## Screening crystals of space group R3m for a target band gap

Among 10 crystals of space group R3m, one with a band gap of 0.76 eV (tolerance 0.07 eV) is sought. Candidates are calculated one after the other with LAK in VASP. The crystal structures used here had been relaxed beforehand with PBE. The mean atomic mass of each candidate is already known and is listed in the following table.

| candidate | mean atomic mass (u) |
|---|---|
| MgHgTeSe | 107.87 |
| K2TaNbO6 | 44.80 |
| TaSiGeC | 73.42 |
| ZrNbCN | 52.54 |
| CdPbTeSe | 131.55 |
| PbSb2P2I2 | 109.50 |
| Cd4Te2SeS | 101.98 |
| Si6GeSn | 44.98 |
| Li2Zn2AsP | 41.76 |
| SiGePbC | 79.98 |

In earlier results for crystals of space group R3m, crystals with a higher mean atomic mass were mostly found to have a smaller band gap. This is taken into account when selecting the next candidate. For ZrNbCN, the first crystal calculated, the result is 0.00 eV. To bring the value up, we go to a lower mean atomic mass. The candidate Li2Zn2AsP, at 41.76 u, gives 1.87 eV. A straight line through the last two results places the target at a mean atomic mass of about 48.16 u. The closest remaining candidate is Si6GeSn (44.98 u), which gives 0.75 eV. This crystal is the one sought, and the search ends with three runs in total.